# Finding a crystal with a chosen maximum gap near the Fermi level among point defects in crystals that contain germanium

Which of these 17 point defects in crystals that contain germanium has a maximum gap near the Fermi level of 2.82 eV, within 0.10 eV? We calculate the maximum gap near the Fermi level with GFN1-xTB in tblite 0.8.0, one candidate at a time. The following table gives the distance to the site's neighbours for each candidate, as obtained in earlier calculations.

```
candidate  crystal structure                                                               defect  mean distance to neighbours (Å)
SiGe3C4                   Cm                                                               25% Sb                           2.2173
Si4Ge5Sn                  Cm                                           Ga-doped, cell of 30 atoms                           2.5380
GeC                 wurtzite                                            P-doped, cell of 48 atoms                           1.8453
Si2GeC3                 P3m1                                                             6.25% Al                           2.0654
Si3Ge2                  R-3m                                            P-doped, cell of 30 atoms                           2.4956
Si3Ge                    R3m  C-doped, +1.5% biaxial strain in the (0001) plane, cell of 28 atoms                           2.0411
Si4GeC5                   Cm                                            B-doped, cell of 30 atoms                           2.0102
Si5Ge2                  Imma                                                              12.5% C                           2.1437
Ge3C5                  P-43m                                           As-doped, cell of 64 atoms                           2.0238
Si3Ge6Sn                  Cm                                           As-doped, cell of 30 atoms                           2.5000
SiGe5                   Imm2                                                                20% B                           2.2221
Si3Ge5                  P3m1                                           As-doped, cell of 72 atoms                           2.5365
Ge                  P4_32_12                                            P-doped, cell of 24 atoms                           2.5134
Si7Ge3                   R3m                                           Ga-doped, cell of 30 atoms                           2.5347
GeC7                   P-43m                                            P-doped, cell of 64 atoms                           1.7374
SiGe                     R3m                    6.25% P, +0.5% biaxial strain in the (0001) plane                           2.4151
Si5Ge6Sn                  C2                                           Sb-doped, cell of 48 atoms                           2.6691
```

Earlier results for point defects in crystals that contain germanium suggest a trend: a larger distance to the site's neighbours usually comes with a smaller maximum gap near the Fermi level. The choice of candidates follows this trend.

Our first calculation is for Sb-doped Si5Ge6Sn, with a result of 0.31 eV.

We fell short, so next comes Si2GeC3 with 6.25% Al, whose distance to the site's neighbours of 2.0654 Å is smaller. Its result is 2.31 eV.

A straight line through the last two results puts the target at a distance to the site's neighbours of about 1.9115 Å. Of the candidates left, P-doped GeC comes nearest, with 1.8453 Å, and it gives 2.82 eV.

This result agrees with 2.82 eV within the tolerance, and the search ends with this crystal after three runs.